Finding a crystal with a given electron mean free path at 300 K among crystals that contain silver

We search 13 crystals that contain silver for one with an electron mean free path at 300 K of 29.10 nm, within 1.00 nm. One candidate at a time is calculated with r2SCAN in the unnamed code. Earlier calculations give the Fermi velocity of each candidate, as listed below.

\begin{tabular}{lrr}
\hline
candidate & structure & mean Fermi velocity (×10⁵ m/s) \\
\hline
InAgAu2 & I-4m2 & 11.54 \\
AlAg & NiAs type & 8.58 \\
Ag3Au & I4/mmm & 13.29 \\
AgPt3 & Cu3Au type & 4.39 \\
AgPd & WC type & 6.89 \\
InAg2Au & P-3m1 & 11.08 \\
AgW3 & Cu3Au type & 6.76 \\
AgAu3 & Cmmm & 12.56 \\
GaAgPtRu & F-43m & 3.77 \\
AgPt2 & I4/mmm & 3.52 \\
InAg2Au & P3m1 & 11.53 \\
AgAu3 & P-3m1 & 13.43 \\
Al3Ag & P-3m1 & 11.04 \\
\hline
\end{tabular}

To decide which candidate to try, we use what is known about crystals that contain silver. Earlier results show that those with a higher Fermi velocity mostly have a longer electron mean free path at 300 K.

We start with InAgAu2, which gives 11.54 nm. The result is below the target. The next choice is a crystal with a higher Fermi velocity: AgAu3 (P-3m1), at 13.43 ×10⁵ m/s. It gives 28.75 nm. This crystal meets the target of 29.10 nm within the tolerance. The search ends here, after two runs.